Which of 11 crystals that contain germanium has a Grüneisen parameter of 1.27, within 0.05? The Grüneisen parameter is calculated with PBEsol in VASP, one candidate at a time. Earlier calculations supply the following values of formation energy:

```
candidate      structure  formation energy (eV/atom)
Ti2NiPtGe2         P-4m2                       -0.80
SiGe               P-3m1                        0.03
SiGe7              P-43m                        0.01
BaSr2Al3Ge3H3         R3                       -0.55
Ti4NiPt3Ge4        P-43m                       -0.84
SiGe            wurtzite                        0.03
Hf4Ni4Ge3Sn        P-43m                       -0.76
Si4GeC3            P-43m                        0.19
CaGaGeH             P3m1                       -0.49
Co4Si3Ge              R3                       -0.61
Ni4Si3Ge              R3                       -0.42
```

For crystals that contain germanium, earlier results link a higher formation energy to lower values of Grüneisen parameter in most cases, which guides the choice of candidate. The first result, for SiGe (P-3m1), is 0.53. The value is too low, so CaGaGeH is tried next for its lower formation energy of -0.49 eV/atom. It gives 1.29. The search therefore ends here with the crystal sought.